For CdS (wurtzite), the question is which strain along [0001] under uniaxial stress brings the volume per atom to 24.902 Å³, within 0.010 Å³. Runs with PBEsol in VASP settle it. Only a discrete set of settings can be examined here, namely 0, +1, +2 and +3 %.

We begin at 0 % and obtain 24.817 Å³.

It helps here to recall that stretching a crystal usually gives it more volume. The value obtained so far is too low, so the next run uses +2 %, on the side this indicates, and yields 24.989 Å³.

A straight line through the last two runs reaches the target at about +1.0 %. The nearest setting available is +1 %, which gives 24.903 Å³.

This is close enough to the target, and no further run is needed.

Taken together, the runs just described form the sequence shown in the table below.

| strain (%) | volume per atom (Å³) |
|---|---|
| 0 | 24.817 |
| 2 | 24.989 |
| 1 | 24.903 |